Which of 11 crystals of space group R32 has a band gap of 11.02 eV, within 0.30 eV? The band gap is calculated with GLLB-SC in GPAW 26.7.0, one candidate at a time. Structures had been relaxed with PBEsol before these calculations. The mean atomic mass of each candidate is already known:

```
candidate   mean atomic mass (u)
CsBe2BO3F2                    28
Na2NbNO6                      25
CaZrAl2O6                     28
GaInS3                        56
ScAlO3                        24
Mg6P3Br2Cl                    36
RbBe2BO3F2                    22
LiNb2AgO6                     40
YScAl2O6                      28
GaInO3                        47
Mg6P3BrCl2                    32
```

Among crystals of space group R32, a higher mean atomic mass has mostly gone with a smaller band gap in earlier results. The choice follows this trend.

Starting with YScAl2O6 gives 7.03 eV. Since the value is too low, RbBe2BO3F2 is tried next for its lower mean atomic mass of 22 u. It gives 10.95 eV. This crystal meets the target of 11.02 eV, and the search ends after two runs.